**Films with (100) faces that contain silicon: search by work function**

Among 9 films with (100) faces that contain silicon, we look for a work function of 3.487 eV, within 0.050 eV. One candidate at a time, PBE calculations in the unnamed plane-wave code give the work function.

The following table gives the mean nearest-neighbour distance of the candidates, taken from earlier calculations.

<table>
<tr><th>candidate</th><th>crystal structure</th><th>film</th><th>mean nearest-neighbour distance (Å)</th></tr>
<tr><td>HfSi(100)</td><td>Pnma</td><td>3.4 Å</td><td>2.548</td></tr>
<tr><td>W3Si4Ge2(100)</td><td>C2/m</td><td>8.0 Å</td><td>2.593</td></tr>
<tr><td>ZrTiSi2(100)</td><td>–</td><td>8 Å, Ti at the surface</td><td>2.506</td></tr>
<tr><td>NiPdSiGe(100)</td><td>Pmn2_1</td><td>8.4 Å</td><td>2.353</td></tr>
<tr><td>CrCoSi2(100)</td><td>P2_1</td><td>13.7 Å</td><td>2.292</td></tr>
<tr><td>CoNiSiGe(100)</td><td>P2_1</td><td>4.6 Å</td><td>2.285</td></tr>
<tr><td>Mn3Fe3Si4Ge8(100)</td><td>–</td><td>9 Å, Si at the surface</td><td>2.380</td></tr>
<tr><td>Ru2SiGe(100)</td><td>P2_1</td><td>14.4 Å</td><td>2.439</td></tr>
<tr><td>LaNiSi(100)</td><td>I4_1md</td><td>6.3 Å</td><td>2.538</td></tr>
</table>

The choice of candidates follows earlier results for films with (100) faces that contain silicon, in which those with a larger mean nearest-neighbour distance mostly show a smaller work function.

We begin with ZrTiSi2(100) and obtain a work function of 3.715 eV.

We need a lower result, so we take HfSi(100), with a larger mean nearest-neighbour distance of 2.548 Å. The calculation gives 3.181 eV.

From the last two points, a straight line gave about 2.524 Å for the mean nearest-neighbour distance at the target. LaNiSi(100), with 2.538 Å, was nearest among those left and gave 3.457 eV.

This crystal matches the target of 3.487 eV, and the search ends.